The density of Zr2Ti4NbN7 (R-3m) is calculated at several values of pressure with PBE in VASP 6.6.1, until it reaches 6.38 g/cm³ to within 0.01 g/cm³. Results can only be obtained for 0, 3, 6 and 12 GPa.

At 12 GPa, the first calculation gives 6.65 g/cm³.
At this stage the result is too high. It is known that pressure raises the density, so the search moved to 6 GPa, which gave 6.52 g/cm³.
A straight line through the last two runs reaches the target at about -0.5 GPa. The nearest available setting is 0 GPa, which gives 6.38 g/cm³.
This meets the target within the tolerance, so the search is complete after three runs.